### Volume per atom of Al5InN6 (P3m1) as a function of biaxial strain in the (0001) plane

The question here is at which biaxial strain in the (0001) plane the volume per atom of Al5InN6 (P3m1) reaches 10.874 Å³, within 0.020 Å³. We answer it with calculations using PET-OMAD-S in UPET 0.3.1. Calculations are available only at the following settings: -2.4, -1.6, -0.8 and 0 %.

We start at 0 %, which gives 11.257 Å³. At this point the result is too high. It is known that stretching a crystal usually gives it more volume. The search therefore continues with −0.8 %, and the value becomes 11.126 Å³.

The last two runs, joined by a straight line, point to about −2.34 %. The nearest available setting is −2.4 %. It gives 10.863 Å³. With 10.863 Å³ at −2.4 %, the target of 10.874 Å³ is met, after three runs.